**Worked exercise: setting the mean nearest-neighbour distance of Hf2TiSe3S3 (single layer) through the biaxial strain in its plane**

The exercise asked at which biaxial strain in its plane the mean nearest-neighbour distance of Hf2TiSe3S3 (single layer) reached 2.538 Å, within 0.001 Å. Calculations with PBE in VASP were used to answer it. Only 0, +1, +2 and +3 % were open to calculation, so the answer had to be chosen from among these values.

We began at 0 % and obtained 2.522 Å.

At this stage the value was too low. It is known that stretching a crystal usually moves its atoms apart. The search therefore continued with +2 %, and the result was 2.538 Å.

This fell within the tolerance, so the search was complete after two runs.